The question addressed is which shear strain between [010] and [100] gives Ta2O5 (Cmmm) a band gap of 2.19 eV to within 0.01 eV. The answer comes from a series of LDA calculations in VASP 6.6.1. The available settings are 0, +1.5, +3 and +4.5 %, and runs at any other setting are not possible.

The initial run is made at 0 % and returns 2.07 eV. With the starting setting at the edge of what is available and its result below the target, the search can only proceed in one direction. It moves to +1.5 %, where the calculation returns 2.08 eV.

Since the last change helped but fell short, the setting is pushed further to +4.5 %. The result there is 2.19 eV. The result is within the tolerance, so the workflow accepts it and stops the search.